The question was at which biaxial strain in the (010) plane the mean nearest-neighbour distance of SiGe (Pmma) reached 2.383 Å, within 0.002 Å. We answered it with rSCAN calculations in GPAW. Runs were possible only at -3, -2, -1 and 0 %.

The first run was at 0 %. It gave 2.387 Å. We had a value that was too high. The physics was clear: stretching a crystal usually moves its atoms apart. So -2 % came next. Its result was 2.363 Å. The runs at -2 % and 0 % bracketed the target. The next run was at -1 %, in between. It gave 2.375 Å. Results for the neighbouring settings -1 % and 0 % bracketed the target of 2.383 Å. Neither was close enough. The best was 0 %, with 2.387 Å. A straight line between the two results hit the target at about -0.3 %. No setting was found.